The target is a bulk modulus of 58.62 GPa for CdSe (zinc blende), with a tolerance of 0.40 GPa. We vary the share of Se replaced by S and compute each setting with r2SCAN in VASP. We restrict the calculations to the settings 0, 25, 50, 75 and 100 %, since the setup admits no others.

Starting at 50 %, we find 56.66 GPa.

The result falls short of the target. We test 25 % to learn which way the value moves and get 53.70 GPa.

The last two runs define a line that meets the target at roughly 67 %. We take the nearest setting, 75 %, and get 58.60 GPa.

That meets the tolerance, so no further run is needed.